The question is this. At which biaxial strain in the (100) plane does the band gap of Cd2SnO4 (Pbam) reach 0.58 eV, within 0.01 eV? We answer it with calculations using rev-vdW-DF2 in VASP 6.6.1. Before these calculations, each structure had been relaxed with HSE06. The available settings are limited to -2.4, -1.2, 0, +1.2 and +2.4 %. Other settings cannot be computed.

Our first run is at +1.2 %. It yields 0.54 eV. Too low. Since one run gives no direction, the next run is at 0 %, and it yields 0.58 eV. We are now within the tolerance, and the search is complete.